Calculations with r2SCAN+rVV10 in VASP 6.6.1 are used to identify which of 12 crystals of two elements reaches a minimum direct gap of 0.92 eV, within 0.10 eV. The candidates are treated one at a time. The crystal structures used here had previously been relaxed with rVV10.

The candidates are listed below together with their mean atomic mass, which is known beforehand.

| candidate | structure | mean atomic mass (u) |
|---|---|---|
| SnSe2 | CdI2 type | 92.22 |
| SnS | Pnma | 75.38 |
| WTe2 | P6_3/mmc | 146.35 |
| GeSe | wurtzite | 75.80 |
| GeSe | rock salt | 75.80 |
| WSe2 | P6_3/mmc | 113.93 |
| PbO | P4/nmm | 111.60 |
| BN | P6_3/mmc | 12.41 |
| SiC | zinc blende | 20.05 |
| GeSe | Pnma | 75.80 |
| MoTe2 | P6_3/mmc | 117.05 |
| GaN | P6_3/mmc | 41.87 |

Previous results for crystals of two elements reveal that the mean atomic mass and the minimum direct gap tend to move in opposite directions, those with a higher mean atomic mass mostly having a smaller minimum direct gap. This helps to narrow the search.

The search starts with PbO, which gives 2.38 eV.

The result exceeds the target, and the search turns to a higher mean atomic mass. The choice is WTe2, at 146.35 u, which yields 0.99 eV.

That matches the target of 0.92 eV, so this crystal is the one being looked for.